TaN (WC type): setting the mean nearest-neighbour distance with the thickness of a film with (11-20) faces

We want to find the thickness of a film with (11-20) faces at which TaN (WC type) has a mean nearest-neighbour distance of 2.15 Å, give or take 0.01 Å. To find it, we run PBE calculations in the unnamed code. The available settings are limited to 4.4, 7.4, 10.3 and 13.3 Å.

The first calculation is done at 13.3 Å. It comes out at 2.19 Å. The first run already used a setting at one end of the range, and its result came out too high. That leaves only the settings on one side, so the next run uses 7.4 Å, which gives 2.15 Å. This is close enough to the target, and no further runs are needed.